Among 12 crystals that contain selenium, I want one whose density of states near the Fermi level is 0.191 states/eV per atom, within 0.020 states/eV per atom. I run PBE in Quantum ESPRESSO 7.5, one candidate after another. Structural relaxation was done separately, with PBEsol. Known mean atomic mass for all candidates:

| candidate | mean atomic mass (u) |
|---|---|
| MgHg3Te3Se (P4/mmm) | 136.0 |
| Cd5TeSe2S2 (I4mm) | 91.2 |
| ZnCdTeSe (R3m) | 96.1 |
| ZnPbSeS (P4/mmm) | 95.9 |
| GaAuTeSe (P3m1) | 118.3 |
| TaPbSeO3 (Amm2) | 85.9 |
| NiAsSe (Immm) | 70.9 |
| BaCoSeO (Cmcm) | 72.8 |
| Zn3Te2Se (P-3m1) | 88.4 |
| Bi2P2Se3 (R-3m) | 102.4 |
| KVSe2 (C2/c) | 62.0 |
| Cu5SeS4 (R3m) | 52.5 |

For crystals that contain selenium, I know from earlier results that the density of states near the Fermi level is mostly lower when the mean atomic mass is higher. I pick candidates accordingly.

The first calculation, for Zn3Te2Se, gives 0.385 states/eV per atom. Too high. Moving to a higher mean atomic mass, the next choice is GaAuTeSe (118.3 u), which yields 0.204 states/eV per atom. That matches 0.191 states/eV per atom, so the search ends here.